The target is a volume per atom of 22.69 Å³ for Al3InP4 (Amm2), with a tolerance of 0.06 Å³. The setting varied is biaxial strain in the (100) plane, and each point is calculated with MACE-MPA-0 in MACE. The accessible settings are limited to -2, -1, 0, +1 and +2 %.

The first run, at 0 %, gives 22.11 Å³. Because stretching a crystal usually gives it more volume, a value that is too low points to +2 % as the next setting. That run gives 22.69 Å³. That matches the target of 22.69 Å³ within the tolerance, and the search stops here.